Using r2SCAN in VASP, the volume per atom of LaLuO3 (Pnma) is calculated at several values of the biaxial strain in the (100) plane until it comes to 14.304 Å³, within 0.030 Å³. Possible runs are restricted to the settings -3.6, -2.4, -1.2 and 0 %.

At 0 % the result is 14.693 Å³.

So far the result is too high. From physics we know that stretching a crystal usually gives it more volume. Following that, the next run is at −1.2 %, which gives 14.495 Å³.

From the last two results, a straight line meets the target at roughly −2.4 %. The run at −2.4 %, the closest available, gives 14.290 Å³.

Since this lies within the tolerance, the setting is accepted and the search ends.